## Search among crystals that contain bismuth for a target band gap

Among 13 crystals that contain bismuth, one with a band gap of 1.89 eV is sought. The tolerance is 0.10 eV. Candidates are calculated one after another with HSEsol in the unnamed plane-wave code. The structures used here come from an earlier relaxation with PBEsol. Each candidate appears below with its known mean atomic mass.

| candidate | mean atomic mass (u) |
|---|---|
| AgBiF4 (Cmmm) | 65 |
| Ga4In4BiSb3As4 (R3m) | 101 |
| In3BBiAs3 (Amm2) | 99 |
| VBiSe4 (Cmcm) | 96 |
| LaAl2BiO6 (P4/nbm) | 50 |
| NbBiO4 (Cmmm) | 61 |
| InBiF4 (Cmmm) | 67 |
| InBi2N3 (P-3m1) | 96 |
| AuBiF4 (Cmmm) | 80 |
| BiVO4 (P4/mmm) | 54 |
| BiSbO4 (P-4m2) | 66 |
| GaInBiAs (R3m) | 117 |
| ScAlBi2O6 (P4/mmm) | 59 |

For crystals that contain bismuth, earlier results link mean atomic mass and band gap. A higher value of one mostly comes with a lower value of the other. The choice of candidates follows this.

1. AgBiF4 is calculated first. It gives 3.19 eV.
2. This is above the target. The next crystal is VBiSe4, whose mean atomic mass of 96 u is higher. It gives 0.45 eV.
3. By a straight line through the last two points, the target lies near a mean atomic mass of 80 u. Of the candidates left, AuBiF4 is closest, with 80 u. It yields 1.94 eV.

The tolerance is met. The search ends after three runs.